There are 15 aluminium vacancies to choose from, and the aim is a defect formation energy of 12.320 eV, within 0.500 eV. Each candidate's defect formation energy is computed separately at the r2SCAN level in the unnamed plane-wave code. The outward shift of the neighbours of every candidate is already known from previous calculations. The values are as follows.

```
candidate    crystal structure                                                                   defect  mean outward shift of neighbours (Å)
Na7Al3O8                   P-1                               Al vacancy (site 1 of 3), cell of 35 atoms                                  0.30
AlAs                  wurtzite                                             Al vacancy, cell of 71 atoms                                 -0.05
Al4GaInN6                   Cm                               Al vacancy (site 3 of 4), cell of 23 atoms                                  0.20
Al2O3                      R3m                               Al vacancy (5-fold site), cell of 34 atoms                                  0.06
Al3GaIn2As6               C2/m                               Al vacancy (site 2 of 2), cell of 35 atoms                                 -0.10
Zr5Al2C3                  R-3m                                             Al vacancy, cell of 29 atoms                                  0.00
Al2RuB6                   R-3m                                             Al vacancy, cell of 35 atoms                                  0.02
TiAl2                     Cmmm                               Al vacancy (site 3 of 3), cell of 35 atoms                                 -0.01
AlGaSbP                    R3m  Al vacancy, −2.25% biaxial strain in the (0001) plane, cell of 27 atoms                                 -0.35
Al4Ga3AsP6                 R3m                               Al vacancy (site 4 of 4), cell of 41 atoms                                  0.00
Al3NiCu2                  P2/m                     Al vacancy (next to 6 Cu and 2 Ni), cell of 23 atoms                                 -0.15
ThAl3                 P6_3/mmc                                             Al vacancy, cell of 23 atoms                                 -0.01
ZnAl3GaCdO8                R3m                                             Al vacancy, cell of 27 atoms                                  0.19
ThAl8Fe4                I4/mmm                              Al vacancy (14-fold site), cell of 25 atoms                                 -0.01
Al7Ni                     C2/m                    Al vacancy (next to 11 Al and 1 Ni), cell of 31 atoms                                 -0.04
```

The choice is guided by earlier results for aluminium vacancies, in which the defect formation energy is mostly higher where the outward shift of the neighbours is larger. The calculation for the Al vacancy in Al7Ni, the first candidate, yields 0.648 eV. This is too low, so a crystal with a larger outward shift of the neighbours is taken next: the Al vacancy in Na7Al3O8, whose outward shift of the neighbours is 0.30 Å. It gives 12.332 eV. This is the crystal that was looked for, and no further candidates need be examined.